Screening crystals that contain aluminium for Debye temperature

To find which of 13 crystals that contain aluminium has a Debye temperature of 434.5 K within 20.0 K, candidates are calculated singly with r2SCAN+rVV10 in the unnamed code. Earlier calculations give the mean nearest-neighbour distance for every candidate, as listed below.

```
candidate,mean nearest-neighbour distance (Å)
ScAlO3 (R3c),1.906
HfAl2SnO6 (P4/mmm),1.973
AlInBiP (R3m),2.504
Al2S3 (R-3c),2.370
TaAlPb2O6 (Fm-3m),2.098
CrAlCdS4 (Imma),2.428
Mg3Al (Cu3Au type),3.077
Al3As2P (Imm2),2.398
CaHfAl2O6 (P4/mmm),1.958
AlInO3 (cubic perovskite),1.980
Al2CdS4 (spinel),2.437
AlIr (CsCl type),2.586
CrAl3Cd2S8 (R-3m),2.432
```

Earlier results for crystals that contain aluminium show that those with a larger mean nearest-neighbour distance mostly have a lower Debye temperature. This trend guided the choice of candidates.

A first calculation for AlInO3 yields 629.8 K. The target lies below this value, so Al2S3, at a larger mean nearest-neighbour distance of 2.370 Å, is calculated next: 585.6 K. Too high, so the search moves to a larger mean nearest-neighbour distance. AlInBiP, with 2.504 Å, gives 241.3 K. By a straight line through the two latest results, the target lies near a mean nearest-neighbour distance of 2.429 Å. The nearest remaining candidate is CrAlCdS4, with 2.428 Å, which gives 374.3 K. The last two results, joined by a straight line, point to a mean nearest-neighbour distance of about 2.394 Å. Al3As2P, at 2.398 Å, is the closest left and gives 444.8 K. The search ends with this crystal, which meets the target of 434.5 K after five runs.